Finding the share of Br replaced by Cl that gives CsPbBr3 (cubic perovskite) a wanted band gap

The aim is to find the share of Br replaced by Cl at which CsPbBr3 (cubic perovskite) has a band gap of 1.838 eV, to within 0.020 eV. Runs are made with PBEsol in VASP. Possible runs are restricted to the settings 0, 16.7, 66.7, 83.3 and 100 %.

At 66.7 % the result is 1.518 eV. The result lies below the target. To find the direction, a second point is calculated at 100 %. It gives 1.831 eV. With this, the target 1.838 eV is met within the tolerance. The search is complete.